Among 13 crystals that contain lanthanum, a crystal with an elastic constant C13 of 46.51 GPa, within 4.00 GPa, was sought. Candidates were calculated one after another with r2SCAN in the unnamed code. Earlier calculations had already given the mean nearest-neighbour distance of every candidate. These values were as follows.

```json
[
  {"candidate": "LaSc2AlO6", "structure": "R3", "mean nearest-neighbour distance (Å)": 2.02},
  {"candidate": "ThLaRu6B4", "structure": "P6/mmm", "mean nearest-neighbour distance (Å)": 2.35},
  {"candidate": "KLaHf2Se6", "structure": "P4/mmm", "mean nearest-neighbour distance (Å)": 2.79},
  {"candidate": "LaAg2", "structure": "P6/mmm", "mean nearest-neighbour distance (Å)": 2.96},
  {"candidate": "LaY4N5", "structure": "R-3m", "mean nearest-neighbour distance (Å)": 2.48},
  {"candidate": "LaH2F", "structure": "P6/mmm", "mean nearest-neighbour distance (Å)": 2.37},
  {"candidate": "La2MnZnO6", "structure": "R-3", "mean nearest-neighbour distance (Å)": 2.02},
  {"candidate": "LaAlGe", "structure": "I4_1md", "mean nearest-neighbour distance (Å)": 2.74},
  {"candidate": "Ca3La3CdPb", "structure": "R-3m", "mean nearest-neighbour distance (Å)": 3.54},
  {"candidate": "LaGaRu", "structure": "P4/nmm", "mean nearest-neighbour distance (Å)": 2.70},
  {"candidate": "LaAuSb2", "structure": "P4/nmm", "mean nearest-neighbour distance (Å)": 3.03},
  {"candidate": "La2MnCdO6", "structure": "R-3", "mean nearest-neighbour distance (Å)": 2.03},
  {"candidate": "La2O3", "structure": "P-4m2", "mean nearest-neighbour distance (Å)": 2.42}
]
```

The choice of candidates followed earlier results for crystals that contain lanthanum, in which a larger mean nearest-neighbour distance mostly came with a lower elastic constant C13. The first candidate was La2MnCdO6, with an elastic constant C13 of 96.86 GPa. This was too high, so a crystal with a larger mean nearest-neighbour distance came next: LaY4N5, with 2.48 Å. It gave 83.59 GPa. The result exceeded the target, and LaAg2, whose mean nearest-neighbour distance was 2.96 Å, was chosen for its larger mean nearest-neighbour distance. It gave 45.66 GPa. With this result, the crystal that had been sought was found after three runs.